At what biaxial strain in the (0001) plane does the in-plane stress of V3Pb (P6_3/mmc) come to 0.9 GPa, to within 0.2 GPa? I looked for it with PET-OMat-S, run in UPET. I can only run it at -1, -0.5, +0.5 and +1 %.

Starting at +1 %, I got 1.8 GPa.

Right now the value is too high. Since more stretching needs more tensile stress, I moved to -0.5 %. The value there is -1.0 GPa.

Drawing a straight line through the last two points puts the target near +0.52 %. The nearest setting I can use is +0.5 %. It gives 0.9 GPa.

This one is within the tolerance. The search is finished.